We look for the biaxial strain in the (11-20) plane at which the minimum optical phonon frequency of WN (WC type) reaches 474.6 cm⁻¹, within 1.0 cm⁻¹, using PBE in SIESTA. Any run has to use one of -1.5, -1, -0.5 and 0 %.

Starting at -0.5 %, the calculation yields 467.6 cm⁻¹.

That is too low, and one run does not show which way to go, so a second run follows at -1.5 %. It gives 476.9 cm⁻¹.

Next comes -1 %, between -1.5 % and -0.5 %, where the target lies. It gives 471.4 cm⁻¹.

Neither -1.5 % nor -1 %, which are neighbours among the available settings, gives a result within the tolerance, although 474.6 cm⁻¹ lies between the two. Of these, -1.5 % is closer, with 476.9 cm⁻¹. A linear estimate places the target near -1.29 %.